### Biaxial strain in the (0001) plane required for a target volume per atom of Cd2SeS (R3m)

The biaxial strain in the (0001) plane is sought at which Cd2SeS (R3m) has a volume per atom of 27.299 Å³ within 0.020 Å³. Each run is a SevenNet-0+D3(BJ) calculation in SevenNet 0.13.0. The choice of setting is restricted to 0, +0.5, +1 and +1.5 %.

At 0 %, the first result is 26.970 Å³.

With the value too low and given that stretching a crystal usually gives it more volume, the next run uses +0.5 %. It gives 27.088 Å³.

A linear estimate from the last two runs puts the target near +1.39 %. The closest setting available is +1.5 %, which gives 27.308 Å³.

The target 27.299 Å³ is met within the tolerance, which ends the search after three runs.